**Finding the biaxial strain in the (111) plane at which AlAs (zinc blende) attains a chosen lattice thermal conductivity at 300 K**

I sought the biaxial strain in the (111) plane at which the lattice thermal conductivity at 300 K of AlAs (zinc blende) reaches 73.08 W/(m K) within 0.40 W/(m K), using PBEsol calculations in VASP 6.6.1. Calculations can be carried out only at the following settings: -0.8, 0, +0.8 and +1.6 %.

I started the search at 0 %, which gave 72.25 W/(m K).

With the result below the target and no direction yet known, I tried +1.6 % next, which gave 69.54 W/(m K).

The last two runs, joined by a straight line, point to about -0.49 %. At -0.8 %, the closest available setting, I obtained 74.22 W/(m K).

Neither -0.8 % nor 0 % brought the result within the tolerance, although these adjacent settings bracket the target of 73.08 W/(m K). The best of the two is 0 %, at 72.25 W/(m K). By linear interpolation, the target would be met at approximately -0.34 %.